This section searches for the pressure that gives MgZrAl2O6 (R32) a density of 4.62 g/cm³, within 0.01 g/cm³, using PET-OMat-S in UPET 0.3.1. Calculations are available only at the following settings: 0, 1.5, 3, 4.5 and 6 GPa.

The search begins with a run at 1.5 GPa, which gives 4.59 g/cm³. So far the result is too low, and pressure raises the density. The search therefore moves to 3 GPa, on the side that corrects this, and obtains 4.63 g/cm³. With that, the target is reached within the tolerance and the workflow stops. Interpolating between the runs, the value would be exactly 4.62 g/cm³ at about 2.63 GPa.